**Control of the lattice parameter c of Se (P3_121) through the share of Se replaced by Te**

Calculations with VASP at the r2SCAN+D3(BJ) level were used to find the share of Se replaced by Te for which the lattice parameter c of Se (P3_121) lies within 0.030 Å of 5.841 Å. Only a fixed set of settings could be run, namely 0, 33.3, 66.7, 83.3 and 100 %.

My first calculation was made at 83.3 % and gave 5.775 Å. Too low a value and no indication of direction led to a second run, at 66.7 %, which yielded 5.630 Å. That step took the value away from the target. The next run was at 100 %, on the opposite side, and gave 5.937 Å. This search found no suitable setting. For the neighbouring settings 83.3 % and 100 %, the results lie on either side of 5.841 Å, each outside the tolerance. I take 83.3 %, at 5.775 Å, as the closest, and linear interpolation suggests about 90 %.